The question is at which biaxial strain in the (100) plane the maximum zone-centre phonon frequency without LO shift of SiGeSn (Cm) equals 382.4 cm⁻¹, to within 0.7 cm⁻¹. It is answered by GFN1-xTB calculations carried out in tblite. Runs are available only at the following settings: -0.8, 0, +0.8 and +1.6 %.

The initial calculation at 0 % yields 378.3 cm⁻¹.
The value is too low, and the direction of change is not yet known. A second run at +1.6 % gives 368.6 cm⁻¹.
Assuming a linear dependence between the last two runs gives −0.68 %. The closest setting available, −0.8 %, yields 382.6 cm⁻¹.
The tolerance is met. No further runs are made.